# Finding the biaxial strain in the (0001) plane at which CdCl2 (R-3m) reaches a chosen band gap

This section shows how the biaxial strain in the (0001) plane needed for a band gap of 3.38 eV in CdCl2 (R-3m) can be found by calculation. We accept a deviation of 0.01 eV and use PBE+D3(BJ) in the unnamed plane-wave code. In the present case, a calculation can be run at -1, 0, +1 and +2 % only.

A first calculation is made at 0 %. The result is 3.46 eV. The value is above the target, but one run alone does not show which way to move. A second run at +1 % yields 3.38 eV. With this result the target is met within the tolerance. In total the search required two runs.